The question is which strain along [1-100] under uniaxial stress gives WMoC (P3m1) a mean nearest-neighbour distance of 2.1019 Å, to within 0.0010 Å. I answered it with PBEsol calculations in SIESTA. Runs are only available at -4.5, -3, -1.5 and 0 %.

The first run, at 0 %, gives 2.1121 Å. So far the result is too high. Because stretching a crystal usually moves its atoms apart, the setting moves to −3 %, which gives 2.0931 Å. A straight line through the last two runs reaches the target at about −1.6 %. The nearest available setting is −1.5 %, which gives 2.1013 Å. Close enough to 2.1019 Å, so that ends the search after three runs.